The target is a volume per atom of 13.34 Å³ for Bi2TeO6 (Cmce), within 0.01 Å³. The setting to vary is strain along [010] under uniaxial stress. Each run uses PBEsol in VASP. The settings at which a calculation may be performed are restricted to -1, 0, +1 and +2 %.

A first calculation at 0 % gives 13.40 Å³. So far the result was too high. It is known that stretching a crystal usually gives it more volume. That pointed to −1 % as the next setting. The run gave 13.33 Å³. This result is within the tolerance. In total the search used two runs. For exactly 13.34 Å³, interpolation between the runs gives about −0.86 %.